## Search among crystals of four elements by formation energy

A formation energy of -1.10 eV/atom, within 0.08 eV/atom, is the target for a search among 11 crystals of four elements. Each candidate is calculated in turn with PBEsol in VASP. For every candidate, the mean atomic mass is available in advance, as listed here.

| candidate | structure | mean atomic mass (u) |
|---|---|---|
| Mg3ZnHg2Se6 | P1 | 84 |
| TiWMoSi3 | Amm2 | 69 |
| SrLa2FeO6 | R-3 | 52 |
| Ba2TiMnSe6 | P-3m1 | 85 |
| Ba4NaBi3O | I4/mcm | 135 |
| MgPb2SeS2 | P-3m1 | 97 |
| Rb2LiRhCl6 | P-3m1 | 49 |
| TiAlBi2O6 | R3 | 59 |
| Nb2W2Si3Ge | Pmm2 | 89 |
| Fe2Ni2PdPt3 | Cmmm | 115 |
| Li2ZrPbSe4 | Pmm2 | 79 |

For crystals of four elements, earlier results indicate that the formation energy is mostly higher where the mean atomic mass is higher. Candidates are chosen accordingly. Calculation of the first candidate, TiAlBi2O6, yields -2.15 eV/atom. A higher mean atomic mass is sought because the last value is too low. The candidate Nb2W2Si3Ge (89 u) is taken and gives -0.23 eV/atom. A linear estimate from the last two results places the target at a mean atomic mass near 75 u. The closest remaining candidate is Li2ZrPbSe4, at 79 u, which yields -1.05 eV/atom. This is the crystal that was looked for. The search is concluded after three runs.